To find where the ionisation energy of AlHO2 (Pa-3) equals 6.822 eV within 0.010 eV, we vary the thickness of a film with (001) faces and calculate each setting with PBEsol in Quantum ESPRESSO 7.5. We compute this quantity only at 4.8, 7.1, 9.5 and 11.9 Å.

The first run, at 11.9 Å, gives 7.024 eV. Because the first run sits at an extreme setting and its value exceeds the target, every remaining candidate lies on one side. The next run uses 7.1 Å and yields 6.941 eV.

The last step goes the right way but not far enough, so we continue to 4.8 Å, which gives 6.816 eV. The result meets the tolerance, and no further runs are needed.